## Search for the biaxial strain in the (001) plane at which PdP2 (C2/c) reaches a given maximum zone-centre phonon frequency without LO shift

For PdP2 (C2/c), the biaxial strain in the (001) plane is varied until the maximum zone-centre phonon frequency without LO shift comes to 452.91 cm⁻¹ within 0.40 cm⁻¹. Runs use VASP with PBEsol. Calculations can be run at 0, +0.5, +1 and +1.5 % and at no other settings.

The search starts at 0 % with a result of 458.44 cm⁻¹. The value from the first run, made at an end of the range, is too high. The settings left all lie on one side. The next run uses +0.5 % and yields 455.77 cm⁻¹. A straight line through the last two runs reaches the target at about +1.04 %. The nearest available setting, +1 %, gives 453.03 cm⁻¹. The tolerance is met, which completes the search after three runs.